A wanted band gap among crystals of space group P6_3mc

Question: which of 15 crystals of space group P6_3mc reaches a band gap of 1.05 eV, within 0.08 eV? Candidates are taken one by one and calculated with PBEsol in FLEUR MaX-R8.1. These values rest on structures relaxed earlier with r2SCAN.

For every candidate the mean atomic mass is known in advance. It is given in the table below.

| candidate | mean atomic mass (u) |
|---|---|
| RuWCN | 77.73 |
| LaAuGe | 136.17 |
| HgS | 116.33 |
| Si2SnC3 | 35.15 |
| ScAuGe | 104.85 |
| KSnAs | 77.58 |
| RuMoCN | 55.76 |
| MoN | 54.98 |
| SiSn | 73.40 |
| Ga2InN3 | 49.38 |
| CaAlAsO | 39.50 |
| ZnS | 48.72 |
| Cd2SeS | 83.96 |
| LaAuSn | 151.53 |
| YInCO | 57.93 |

For crystals of space group P6_3mc, earlier results suggest that mean atomic mass and band gap move in opposite directions: a higher mean atomic mass usually means a smaller band gap. This is how the candidates are chosen.

We start with LaAuGe. Its band gap comes out as 0.00 eV. The value falls short, so the next choice is Cd2SeS, with a lower mean atomic mass of 83.96 u. It comes out at 0.59 eV. From the last two results, a straight line meets the target at a mean atomic mass of roughly 43.25 u. Among those left, CaAlAsO is nearest with 39.50 u, and its result is 2.04 eV. A linear estimate through the last two points gives a mean atomic mass of about 69.86 u. The remaining crystal closest to that is SiSn, at 73.40 u. It comes out at 0.27 eV. A straight line through the last two results puts the target at a mean atomic mass of about 58.46 u. Of the crystals left, YInCO comes nearest, at 57.93 u, and gives 1.06 eV. This crystal is the one that was looked for, so the search stops here.